From 9 crystals that contain oxygen, a crystal is to be identified whose Young's modulus is 128 GPa, within 5 GPa. The Young's modulus is obtained one candidate at a time from MACE-MPA-0 calculations in MACE. Earlier calculations give the following values of formation energy for the candidates.

| candidate | structure | formation energy (eV/atom) |
|---|---|---|
| LuNbSiGeO8 | I-4m2 | -2.7675 |
| ScCuSO | Pmm2 | -1.7292 |
| ZrZn2SiO6 | R3 | -2.4178 |
| GeO2 | P3_121 | -1.7903 |
| Li4SiO4 | Cmcm | -2.4723 |
| Sr4Ti2NbSnO12 | I4/mmm | -2.9754 |
| AlIn3O6 | R32 | -2.0368 |
| Ga2Ge2O7 | Fd-3m | -1.6803 |
| NbAlO4 | Pbcn | -2.9002 |

The choice is guided by earlier results for crystals that contain oxygen: where the formation energy is higher, the Young's modulus mostly takes a smaller value.

The first candidate is LuNbSiGeO8, whose Young's modulus comes out as 214 GPa. The result lies above the target. The next choice is therefore AlIn3O6, whose formation energy of -2.0368 eV/atom is higher. Its result is 193 GPa. As the value exceeds the target, the next candidate should have a higher formation energy. This is Ga2Ge2O7, at -1.6803 eV/atom, which gives 126 GPa. The result matches the target of 128 GPa within the tolerance, so this crystal is the one looked for, found after three runs.